# Locating the biaxial strain in the (001) plane at which GaInTeSe (Ima2) reaches a target mean nearest-neighbour distance

The question is which biaxial strain in the (001) plane brings the mean nearest-neighbour distance of GaInTeSe (Ima2) to 2.827 Å, within 0.003 Å. Calculations with PET-OMat-S in UPET answer it. Runs are available only at -3.6, -2.4, -1.2 and 0 %.

At 0 % the result is 2.849 Å.

Current result: too high. Because stretching a crystal usually moves its atoms apart, the search moves to -1.2 %. Result: 2.835 Å.

A straight line through the last two runs reaches the target at about -1.9 %. The nearest available setting, -2.4 %, gives 2.822 Å.

The search ends without a match. Settings -2.4 % and -1.2 % are adjacent and bracket the target of 2.827 Å. Neither result is within tolerance. Closest: -2.4 %, with 2.822 Å. A straight line between them gives about -1.9 %.